The task: find, among 12 crystals that contain caesium, one with a maximum zone-centre phonon frequency without LO shift of 462 cm⁻¹, to within 10 cm⁻¹. Each candidate is calculated separately with PBEsol in GPAW. Known in advance: the mean atomic mass of each candidate. Here it is:

| candidate | mean atomic mass (u) |
|---|---|
| Cs4SnS4 (P-43m) | 86.5 |
| Cs2GeCS (P-6m2) | 76.5 |
| Cs2HfS3 (P2_1/m) | 90.1 |
| CsRbGeI6 (F-43m) | 116.9 |
| Cs2ZrCl6 (Fm-3m) | 63.3 |
| Cs2SiI5Br (I4mm) | 112.0 |
| CsNaF2 (R-3m) | 48.5 |
| Cs2InCuCl6 (P-3m1) | 65.7 |
| Cs2NaAlF6 (Fm-3m) | 43.0 |
| CsNaGeH6 (F-43m) | 26.1 |
| CsKZnSe2 (P-4m2) | 79.1 |
| CsGeI3 (cubic perovskite) | 117.2 |

In crystals that contain caesium, mean atomic mass and maximum zone-centre phonon frequency without LO shift mostly move in opposite directions: a higher mean atomic mass goes with a lower maximum zone-centre phonon frequency without LO shift. Earlier results show this, and we use it here. We start with Cs4SnS4. The result is 323 cm⁻¹. Below the target. Next candidate: Cs2GeCS, with a lower mean atomic mass of 76.5 u. Result: 469 cm⁻¹. That matches the target. The search stops here.